We next determine the biaxial strain in the (100) plane that gives IrO2 (rutile) a volume per atom of 10.379 Å³, within 0.007 Å³, through a series of PBEsol calculations in the unnamed plane-wave code. Runs are available at -2.25, -1.5, -0.75 and 0 % and at no other settings.

Beginning at 0 %, we find 10.509 Å³. The value so far is too high. Since stretching a crystal usually gives it more volume, the next run moved to -0.75 %, which gave 10.467 Å³. Following a straight line through the two most recent runs, we expect the target around -2.32 %. At -2.25 %, the nearest available setting, we obtain 10.378 Å³. This is close enough to 10.379 Å³ to satisfy the tolerance, and the search stops at this point.

The table below lists all of the runs described above, in the order in which they were carried out.

```json
[
  {"strain (%)": 0, "volume per atom (Å³)": 10.509},
  {"strain (%)": -0.75, "volume per atom (Å³)": 10.467},
  {"strain (%)": -2.25, "volume per atom (Å³)": 10.378}
]
```